Using the unnamed code with rVV10, we calculate the density of 12 crystals that contain sulfur one at a time until one comes within 0.100 g/cm³ of 3.671 g/cm³.

The mean atomic mass is already known for each candidate and is listed below.

| candidate | structure | mean atomic mass (u) |
|---|---|---|
| WSnS4 | P-6m2 | 72 |
| NbS2 | R3m | 52 |
| TiPtS4 | C2/m | 62 |
| Pt2Sn3S10 | C2/m | 71 |
| CrCo2S4 | P-42m | 43 |
| ZrMo2Sn2S10 | P-3m1 | 56 |
| Sn3Se2S4 | P-3m1 | 71 |
| Ga2SeS4 | C2/m | 50 |
| HfSnS4 | P-3m1 | 71 |
| W2MoS6 | Cm | 73 |
| TaSnSe2S2 | P-3m1 | 87 |
| WSnTeSeS2 | P3m1 | 96 |

Among crystals that contain sulfur, earlier results indicate that the mean atomic mass and the density tend to rise together. This is used to guide the choice.

Starting with WSnS4, the calculation gives 5.742 g/cm³. Since the result is above the target, the next candidate should have a lower mean atomic mass. We pick CrCo2S4 (43 u), which gives 3.724 g/cm³. With 3.724 g/cm³, CrCo2S4 reaches the target of 3.671 g/cm³, after two runs.